This section finds the biaxial strain in the (001) plane giving B2PN (P-4m2) a maximum zone-centre phonon frequency without LO shift of 923.53 cm⁻¹, within 1.00 cm⁻¹, using PBE+D3 calculations in CP2K 2026.2. Runs exist for -2.4, -1.6, -0.8 and 0 % only. Other settings are not covered.

The first run, at 0 %, gives 914.11 cm⁻¹. Result of the first run, at an extreme setting: too low. Settings on one side are therefore excluded, and -1.6 % is run next. It gives 932.02 cm⁻¹. From the last two points, a straight line predicts the target at about -0.84 %. Running at -0.8 %, the nearest available value, gives 923.09 cm⁻¹. That lies within the tolerance, so no further runs are made.